At what biaxial strain in the (001) plane does Sr2ScTaO6 (C2/c) reach a volume per atom of 13.06 Å³, to within 0.01 Å³? To find out, we run PBEsol calculations in VASP at several settings. The set of settings that can be run is fixed to 0, +0.5, +1 and +1.5 %.

The first run, at +1 %, gives 13.15 Å³.

We know that stretching a crystal usually gives it more volume. With the current value too high, the workflow steps to +0.5 % and obtains 13.06 Å³.

Since the value is within the tolerance, the workflow stops at this point.